The target is a minimum direct gap of 10.07 eV for BeO (wurtzite), within 0.03 eV. We calculate with HSE06@PBE in GPAW to locate the pressure that gives it. Before these calculations, we relax the crystal structures with PBEsol. Runs are available at 0, 3, 6 and 12 GPa and at no other setting.

We start at 0 GPa and obtain 9.51 eV. The opening run at the edge of the range returns a value below the target. That leaves settings on one side only, and 6 GPa comes next, with a result of 9.81 eV.

From the last two runs, a linear estimate puts the target at about 11.2 GPa. The run at 12 GPa, the nearest available setting, returns 10.08 eV. This falls inside the tolerance, and no further run is needed.